## Screening crystals of space group Cm by minimum optical phonon frequency

Question: which of 12 crystals of space group Cm reaches a minimum optical phonon frequency of 52 cm⁻¹, within 3 cm⁻¹? I answer it one calculation at a time, with MACE-MPA-0 in MACE 0.3.16. The bulk modulus of every candidate is already known from earlier calculations. I list them here.

```
candidate   bulk modulus (GPa)
Mg3Al2SnO8               160.9
AlGa4InN6                155.1
Al2GaSb2As                54.5
Co5Pd3Si8                170.9
NbW2Si5Ge                238.3
TaW2Si5Ge                244.3
NbWSi3Ge                 207.5
Sn4Se3S5                  34.5
Nb2AsP3                  164.5
Al8Si3C3                 100.8
VW2Si5Ge                 237.2
Al5AsP2N2                106.2
```

I rely on a trend seen in earlier results for crystals of space group Cm: a higher bulk modulus usually means a higher minimum optical phonon frequency.

First candidate: Nb2AsP3. Result: 131 cm⁻¹. The result is above the target, so the next pick has a lower bulk modulus. That is Al2GaSb2As, with 54.5 GPa, and it gives 63 cm⁻¹. A linear estimate gives a bulk modulus of about 36.7 GPa. Among the remaining candidates, Sn4Se3S5 is closest with 34.5 GPa. It gives 52 cm⁻¹. So this is the one, and I stop here.